# Finding the biaxial strain in the (001) plane that gives Sb2S3 (Pnma) the band gap we want

We now use the unnamed code and rVV10 to find out at what biaxial strain in the (001) plane the band gap of Sb2S3 (Pnma) comes to 0.997 eV, allowing a tolerance of 0.020 eV. We are limited to a fixed set of settings here, namely 0, +1.5, +3 and +4.5 %, so no other values can be chosen.

At 0 %, the first run comes out at 1.223 eV. Our first run sat at one end of the range of settings, and the value it gave was too high. The only way forward is towards the other end, so we try +1.5 % next and obtain 1.116 eV.

The last two runs define a straight line, which crosses the target near +3.2 %. The closest setting on offer is +3 %. It gives 0.987 eV. This is within the tolerance, so the search ends here.